For KSbN2O8 (R-3), the question is which biaxial strain in the (0001) plane yields a minimum direct gap of 2.07 eV within 0.02 eV. Calculations with PBE+D3(BJ), carried out in CP2K 2026.2, provide the answer. All calculations start from crystal structures that were first relaxed with PBE. No settings other than -3, -1.5, 0, +1.5 and +3 % were considered in the runs.

The search opens with a run at -3 %, which gives 2.43 eV. A value that is too high at the very end of the range leaves only one direction open. The search accordingly moves to -1.5 %, where the result is 2.35 eV. Fitting a straight line to the last two results gives an estimate of about +3.8 %. The nearest available choice is +3 %, where the calculation returns 2.06 eV. The value falls within the tolerance, and the search stops here, having used three runs.